We want to know the share of Se replaced by S for which the work function of VSnSe4 (single layer) comes to 5.615 eV within 0.030 eV. Calculations with PBE, carried out in GPAW 26.7.0, will tell us. All calculations start from structures that were relaxed with PBEsol in a previous step. Keep in mind that runs are available only at 0, 25, 50, 75 and 100 %, so the answer has to be one of these values.

At 25 %, where we start, the calculation gives 5.382 eV. This is too low, and from a single run we cannot tell which way to go, so we make a second run at 75 %. It gives 5.622 eV. This meets the target of 5.615 eV within the tolerance, and the search is complete. An interpolation between the runs places the exact value of 5.615 eV at about 73.5 %.